Objective: the biaxial strain in the (001) plane at which FePt3 (Cmmm) has a density of 17.817 g/cm³, to within 0.040 g/cm³. Method: MEAM as implemented in LAMMPS 22 Jul 2025. Calculations are available only at the following settings: 0, +1.5, +3 and +4.5 %.

Starting at 0 %, the calculation returns 18.677 g/cm³. The result so far is too high. Given that stretching a crystal usually lowers its density, +1.5 % is chosen next and yields 18.415 g/cm³.

Taking the last two results as linear gives about +4.9 % for the target. The nearest available setting is +4.5 %, with 17.808 g/cm³. This agrees with the target within the tolerance. The search ends after three runs.